### The formation energy of crystals of space group Cm that contain selenium and the search for a target value

Among 14 crystals of space group Cm that contain selenium, which one has a formation energy of -0.5509 eV/atom to within 0.0400 eV/atom? We calculate the formation energy with PBE in VASP, taking one candidate at a time.

The table below gives the mean atomic mass of each candidate, which is known beforehand.

```
candidate      mean atomic mass (u)
Mg2Hg2TeSe3                   101.8
Mg6Se5S                        47.7
Zn3Be3Se2S4                    42.4
Mg5Cd3Se3S5                    53.5
Lu4Se3O3                       98.5
Zr2FeSe2S2                     65.8
Ge2Sb2Se2S3                    71.4
KTlAg6Se4                     100.5
Zn5Te2Se2S                     77.2
BiSb3Te3Se3                   119.4
AlGa3Se6                       71.0
MgZn5Se6                       68.8
GeSnSb2Te3Se2                 108.4
Mg4Cd2Te3Se2S                  74.6
```

To guide the choice, we rely on earlier results for crystals of space group Cm that contain selenium: in these, a higher mean atomic mass is mostly found together with a higher formation energy. Starting with Mg6Se5S, we obtain a formation energy of -1.2788 eV/atom. This is too low, so the next candidate should have a higher mean atomic mass. We take Ge2Sb2Se2S3, with a mean atomic mass of 71.4 u, and obtain -0.2077 eV/atom. The linear estimate from the last two results is a mean atomic mass of about 63.8 u. Among the remaining crystals, Zr2FeSe2S2, with 65.8 u, is nearest, and its value is -1.2086 eV/atom. From a straight line through the two latest results, the target should be near a mean atomic mass of 69.5 u. The nearest candidate left is MgZn5Se6, at 68.8 u, with a result of -0.7890 eV/atom. Since the value is too low, we choose AlGa3Se6, which has a higher mean atomic mass of 71.0 u. The calculation yields -0.5518 eV/atom. This value lies within the tolerance of the target, so this crystal is the one we were looking for.